We want the minimum direct gap of SiO2 (rutile) to come to 8.258 eV, within 0.007 eV, and ask which shear strain between [001] and [110] achieves this. The answer comes from G0W0@LDA calculations in ABINIT. We did not relax the structures with the same method: that step had already been done with LDA. We can carry out runs at 0, +2.25, +4.5 and +6.75 % and at no other settings.

Starting at 0 %, we find 8.273 eV. An extreme setting was used first, and it produced a value above what we want. The search can only go one way from there. The next run, with +2.25 %, gives 8.254 eV. That is close enough to the target of 8.258 eV, so we stop.